## Share of F replaced by Br required for a given volume per atom of RbF (rock salt)

This search looks for the share of F replaced by Br that gives RbF (rock salt) a volume per atom of 28.0 Å³, allowing 0.9 Å³. All runs are done in Quantum ESPRESSO 7.5 with PBEsol. The available settings are restricted to 0, 25, 50, 75 and 100 %.

The search starts at 0 %, which gives 22.1 Å³. The first run used the outermost setting and gave a value that is too low. Only settings on one side remain, so the next run uses 50 %. It gives 33.3 Å³. By a linear estimate through the last two points, the target lies at about 26 %. The next run uses 25 % and yields 28.5 Å³. The result matches 28.0 Å³ within the tolerance. The search ends here.